### Search over biaxial strain in the (0001) plane for a target volume per atom of WN (WC type)

For WN (WC type), the biaxial strain in the (0001) plane was sought at which the volume per atom equalled 10.47 Å³ to within 0.01 Å³. The volume per atom was calculated with CHGNet 0.3.0 using the chgnet package. No settings other than 0, +1, +2 and +3 % could be used for the runs.

A first calculation was carried out at 0 % and gave 10.40 Å³. The current value was too low, and because stretching a crystal usually gives it more volume, the search turned to the side this implied. At +2 % the result was 10.54 Å³.

A straight line through the last two results reached the target at about +1.0 %. The nearest available setting was +1 %, which gave 10.47 Å³. As this was within the tolerance, the search stopped at that point.